Which of 14 crystals of two elements has a minimum direct gap of 2.087 eV, within 0.200 eV? I calculate the minimum direct gap with r2SCAN in the unnamed code, one candidate at a time. I took crystal structures that had already been relaxed with PBEsol. Below is the mean atomic mass of all candidates, known before the search.

```
candidate           mean atomic mass (u)
Sc2O3 (Ia-3)                       27.58
AlSb (zinc blende)                 74.37
Y2O3 (P-3m1)                       45.16
HfO2 (rutile)                      70.16
Si7Ge5 (Cm)                        46.65
TiO2 (P2_1/c)                      26.62
Si3N4 (P31c)                       20.04
SrTe (rock salt)                  107.61
SiO2 (P6_222)                      20.03
ZrSe2 (P2_1/c)                     83.06
SnO2 (I4/m)                        50.24
Cd3Se4 (C2/m)                      93.30
SiO2 (rutile)                      20.03
Ge3N4 (P31c)                       39.13
```

To pick candidates, I rely on what earlier results show for crystals of two elements: those with a higher mean atomic mass mostly have a smaller minimum direct gap.

Starting with Sc2O3, I find 4.463 eV. I need a lower value, so I go to a crystal with a higher mean atomic mass. For HfO2, with 70.16 u, I get 4.607 eV. Against the rule of thumb, HfO2 takes me further from the target. The mean atomic mass alone does not decide the result, and I go on. I need a lower value, so I go to a crystal with a higher mean atomic mass. For Cd3Se4, with 93.30 u, I get 0.573 eV. The last two results, joined by a straight line, point to a mean atomic mass of about 84.62 u. I pick ZrSe2, the nearest remaining candidate with 83.06 u, which gives 0.858 eV. The result is below the target. I therefore choose AlSb, with a lower mean atomic mass of 74.37 u, and get 2.123 eV. This is the crystal I was after, which ends the search.